Which thickness of a hydrogen-capped film with (11-20) faces puts the electron affinity of Si3Ge (P3m1) at 2.6 eV, within 0.1 eV? Calculations with PBEsol in GPAW settle it. The crystal structures used here were relaxed with PBE first. Runs are only available at 3.9, 7.8, 11.7 and 15.6 Å.

First run at 15.6 Å, result 3.4 eV. The value from the first run, at the edge of the available settings, is too high. That leaves one direction only, and 7.8 Å gives 3.0 eV. Not far enough yet. Going further, to 3.9 Å, gives 2.6 eV. That meets the target of 2.6 eV within the tolerance, so no further runs are needed.